# Matching a required mean nearest-neighbour distance within crystals that contain tellurium

We search 13 crystals that contain tellurium for a mean nearest-neighbour distance of 2.598 Å within 0.010 Å, running r2SCAN in VASP on one candidate after another. The mean atomic mass is known beforehand for each candidate:

```
candidate           mean atomic mass (u)
ZnCu2SiTe4 (Aem2)                  91.37
Sn2Sb2Te4Se (Cm)                  118.92
CaTeO4 (I4_1/a)                    38.61
Ba2GeTeSe2S (Pm)                   94.98
PdSbTe (P2_13)                    118.59
GaTe (rock salt)                   98.66
Cd2TeSe (R-3m)                    107.85
CdPbTeS (R3m)                     119.82
Al4TeS3 (Pm-3m)                    41.46
Cd5Te4S (R3m)                     110.45
CoPd3Te2SeS (P3m1)                 93.05
GaAgTe2 (I-42d)                   108.20
HfTeS (R3m)                       112.72
```

Earlier results for crystals that contain tellurium show that a higher mean atomic mass mostly goes with a larger mean nearest-neighbour distance. This guides the choice of the next candidate. Starting with GaAgTe2, we obtain 2.679 Å. Too high. The next choice is GaTe, with a lower mean atomic mass of 98.66 u, and it returns 2.930 Å. The result for GaTe moves away from the target, against the rule of thumb, so mean atomic mass is not the only factor. The search continues. To bring the value down, we pick a crystal with a lower mean atomic mass, CaTeO4 at 38.61 u. It gives 1.930 Å. Below target. Next comes CoPd3Te2SeS, with a higher mean atomic mass (93.05 u), and the result is 2.604 Å. That value meets the target, which identifies this crystal and ends the search.